### Minimum direct gap as a criterion for choosing among crystals that contain lead

The question considered here is which of 9 crystals that contain lead has a minimum direct gap of 1.81 eV, within 0.08 eV. The minimum direct gap is calculated for one candidate at a time with PBEsol in VASP.

Previous calculations have established the mean nearest-neighbour distance of all candidates. The values are collected in the table that follows.

| candidate | mean nearest-neighbour distance (Å) |
|---|---|
| LiPbF3 (cubic perovskite) | 2.0864 |
| ZrSnPb2O6 (Pm) | 2.1012 |
| Cs2MgPbBr6 (P4/mmm) | 2.9548 |
| ZrTi2Pb3O9 (Cmmm) | 2.0883 |
| Mg3PbSe4 (P-43m) | 2.6321 |
| SnPb4Te5 (R-3m) | 3.1990 |
| PbH2 (Pnma) | 1.9863 |
| SnPbO3 (Pca2_1) | 2.0919 |
| Pb6TeS5 (P3m1) | 2.9028 |

The choice follows a trend seen in earlier results for crystals that contain lead, in which a larger mean nearest-neighbour distance mostly goes with a smaller minimum direct gap.

1. The first candidate is SnPb4Te5, for which the minimum direct gap comes out as 0.47 eV.
2. Since the value is too low, Mg3PbSe4 is calculated next, its mean nearest-neighbour distance (2.6321 Å) being smaller. The result is 1.79 eV.

The search thus ends with this crystal, whose value matches the target of 1.81 eV within the tolerance.